The question is which of 10 crystals of space group P4/mmm that contain oxygen has a density of states near the Fermi level of 0.23 states/eV per atom, within 0.01 states/eV per atom. The density of states near the Fermi level was calculated for one candidate at a time, with revPBE in SIESTA. Before these calculations, the structures were relaxed with a different method, PBEsol.

The mean atomic mass of each candidate is already known and is listed below.

\begin{tabular}{lr}
\hline
candidate & mean atomic mass (u) \\
\hline
FeCoO2 & 37 \\
La2AlNiO6 & 46 \\
Ba2TiNbO6 & 51 \\
Ba2MnFeO6 & 48 \\
Ba2TaBiO6 & 76 \\
HfRuSn2O6 & 61 \\
La2TiFeO6 & 48 \\
La2ScTiO6 & 47 \\
Ba2TaFeO6 & 61 \\
La2AlRuO6 & 50 \\
\hline
\end{tabular}

Earlier results for crystals of space group P4/mmm that contain oxygen show that those with a higher mean atomic mass mostly have a lower density of states near the Fermi level, and this is used to guide the choice of candidates.

1. The calculation for Ba2MnFeO6, the first candidate, gives 0.28 states/eV per atom.
2. The value is too high. Moving to a higher mean atomic mass, the next candidate was Ba2TiNbO6, with 51 u, and it gave 0.22 states/eV per atom.

With this result, the crystal sought has been found, after two runs.